We sought the pressure at which the volume per atom of Si5Ge3 (Cmm2) reaches 21.8 Å³, within 0.1 Å³, using GFN1-xTB calculations in tblite 0.8.0. Runs are available at 0, 2, 4 and 6 GPa and at no other settings.

We began at 0 GPa, which yields 22.8 Å³. Given that pressure lowers the volume per atom, and that the value found so far is too high, the search continues at 4 GPa. The result there is 21.8 Å³. With the target of 21.8 Å³ now matched within the tolerance, the search ends after two runs.